The question is at which pressure the lattice parameter a of BaZrAl2O6 (P4/mmm) comes to 3.639 Å, within 0.005 Å. It is settled by PET-OMAD-S calculations run in UPET. Calculations are available at 0, 5, 10 and 20 GPa and at no other settings.

At 0 GPa the result is 3.742 Å. Pressure usually shortens the lattice parameters. With the current value too high, that points to 5 GPa, which gives 3.714 Å. A straight line through the last two runs reaches the target at about 18.4 GPa. The nearest available setting is 20 GPa, which gives 3.642 Å. This is within the tolerance, so the search ends.